It is to be determined at which strain along [0001] under uniaxial stress the mean nearest-neighbour distance of BeO (wurtzite) is 1.6461 Å, with a tolerance of 0.0003 Å. PBEsol calculations in Quantum ESPRESSO 7.5 are used for this. Only the settings -1.6, -0.8, 0, +0.8 and +1.6 % are available for the runs.

A first run was made at 0 %, giving 1.6453 Å. The result so far is too low. Given that stretching a crystal usually moves its atoms apart, the appropriate next setting is +1.6 %, and the value obtained with it is 1.6470 Å. Drawing a straight line through the last two results gives about +0.75 % for the target. At +0.8 %, the nearest setting available, 1.6462 Å was found. The tolerance is met, so the search is ended here.